Finding the right maximum atomic spin moment among crystals that contain niobium

Among 11 crystals that contain niobium, one was sought with a maximum atomic spin moment of 1.161 μB, within 0.080 μB. The LDA calculations, run in Quantum ESPRESSO 7.5, took one candidate at a time. The structures used here had first been relaxed with PBEsol.

The density of states near the Fermi level of the candidates had been calculated before, and the values appear in the table below.

| candidate | structure | DOS within 0.2 eV of the Fermi level (states/eV per atom) |
|---|---|---|
| NbCrN2 | P4/mmm | 0.46 |
| NbCr2N3 | Immm | 0.48 |
| TiNbO4 | I-4m2 | 0.69 |
| NbFeCoSi | F-43m | 0.39 |
| NbRuO4 | Cmmm | 0.70 |
| NbCo2Ni | P4/mmm | 0.97 |
| Nb2Co3Pt3 | P-4m2 | 0.62 |
| NbVO4 | Cmmm | 0.61 |
| NbVO4 | I-4m2 | 0.61 |
| NbVSe4 | Cmmm | 0.76 |
| NbMnAs2 | P-3m1 | 0.63 |

Earlier results for crystals that contain niobium showed that those with a higher density of states near the Fermi level mostly had a smaller maximum atomic spin moment, and this guided the choice. First came Nb2Co3Pt3, and its maximum atomic spin moment turned out to be 0.336 μB. The value was too low, pointing to a lower density of states near the Fermi level. The next candidate, NbCrN2 with 0.46 states/eV per atom, gave 1.997 μB. According to a linear estimate, the target corresponded to a density of states near the Fermi level of about 0.54 states/eV per atom. The best match left was NbCr2N3, at 0.48 states/eV per atom, giving 1.842 μB. That was too high, so the next candidate had a higher density of states near the Fermi level: NbVO4 (Cmmm), with 0.61 states/eV per atom. It gave 1.166 μB. This crystal met the target, and the search ended there.